Which pressure gives the target change in volume per atom for RuWCN (P-6m2)

I wanted to find the pressure at which RuWCN (P-6m2) had a change in volume per atom of -1.0 %, to within 0.1 %, and ran PET-OMat-S calculations in UPET to find it. Runs were possible at 3, 6, 9 and 12 GPa and at no other settings.

The starting point was 6 GPa, and the run there gave -2.0 %.

The result fell short of the target, and I did not yet know which way to go, so I ran 12 GPa next to find out. It gave -3.8 %.

The last two runs, joined by a straight line, pointed to about 2.7 GPa. The closest setting I could use was 3 GPa, and it gave -1.0 %.

With that run inside the tolerance, the search was complete after three runs.

Below is the full list of runs, in the same order as they were made.

```
pressure (GPa)  change in volume (%)
6                               -2.0
12                              -3.8
3                               -1.0
```